The aim is to find, among 12 crystals that contain carbon, one with a transverse speed of sound of 3.070 km/s, within 0.100 km/s. Candidates are calculated one by one with PET-OMat-S in UPET 0.3.1.

Candidates and their volume per atom, from prior calculations:

| candidate | structure | volume per atom (Å³) |
|---|---|---|
| Ta4CrC5 | R-3m | 10.757 |
| HfNb2CrC4 | R3m | 11.010 |
| Si7GeC8 | P3m1 | 10.695 |
| Si3Ge3PbC | R3m | 20.619 |
| Si5SnC6 | Cm | 11.350 |
| Cr4GaTlC2 | P-6m2 | 12.301 |
| TaNb5C6 | Amm2 | 11.727 |
| V4CN3 | Pm-3m | 8.838 |
| CrFeC2 | P-6m2 | 9.472 |
| Si8SnC3 | Cm | 17.448 |
| TaNbCN | Pma2 | 11.035 |
| Hf3Nb3C2N4 | Cm | 11.562 |

In earlier results for crystals that contain carbon, the transverse speed of sound is mostly lower when the volume per atom is larger. This is used to choose the next candidate. Starting with V4CN3 gives a transverse speed of sound of 5.082 km/s. Too high. The next choice is Cr4GaTlC2, whose volume per atom is larger at 12.301 Å³. It yields 3.095 km/s. This is the crystal sought, and the search ends.